To find which of 8 crystals that contain sodium has an effective electron mass of 0.22 mₑ within 0.02 mₑ, I calculated the effective electron mass for one candidate at a time with PBE in GPAW. The crystal structures were relaxed beforehand with r2SCAN, not with the method used for these values. For each candidate, the minimum direct gap is known from earlier work. The table lists them.

```
candidate   structure  minimum direct gap (eV)
Cs2NaYF6        Fm-3m                    7.246
NaBiTe2          Fdd2                    0.977
NaBiTe2      I4_1/amd                    0.464
NaCu2Br3         Cmcm                    1.461
Cs2NaYCl6       Fm-3m                    5.088
NaBrO3            R3m                    3.522
NaTlCl3         Fm-3m                    1.456
Na3LiZn2S4       Imm2                    1.628
```

Among crystals that contain sodium, a larger minimum direct gap has mostly gone together with a larger effective electron mass in earlier results, and we can use that to pick candidates.

The first candidate is Cs2NaYF6, and its effective electron mass comes out at 0.46 mₑ.

Too high. A smaller minimum direct gap should help, so Cs2NaYCl6 is next, with a minimum direct gap of 5.088 eV, and it gives 1.51 mₑ.

That goes against the rule of thumb: Cs2NaYCl6 is further from the target, so the minimum direct gap alone doesn't decide it. To bring the value down, the next candidate needs a smaller minimum direct gap. That is NaBiTe2 (I4_1/amd), with 0.464 eV, which gives 0.06 mₑ.

Fitting a straight line to the last two results gives a minimum direct gap of about 0.974 eV. The remaining candidate closest to that is NaBiTe2 (Fdd2) (0.977 eV), and it comes out at 0.21 mₑ.

So this crystal is the one, found after four runs.